**Tuning the work function of ScAuSn (half-Heusler) by thickness of a film with (110) faces**

Target: a work function of 4.08 eV for ScAuSn (half-Heusler), within 0.01 eV. Variable: thickness of a film with (110) faces. Method: PBE in CP2K 2026.2. Before these calculations, the structures were relaxed with r2SCAN. Only the following settings are available: 6.9, 11.5, 16.1 and 20.7 Å.

The search begins at 16.1 Å, with a result of 4.12 eV. The result exceeds the target. To find the direction, a second run is made at 11.5 Å. Result: 4.18 eV.

Wrong direction. So 20.7 Å, on the other side, is next. Result: 4.08 eV. The result is close enough to the target 4.08 eV. No further run is needed.

All runs are collected below. They appear in the order in which they were made.

```
thickness (Å)  work function (eV)
16.1                         4.12
11.5                         4.18
20.7                         4.08
```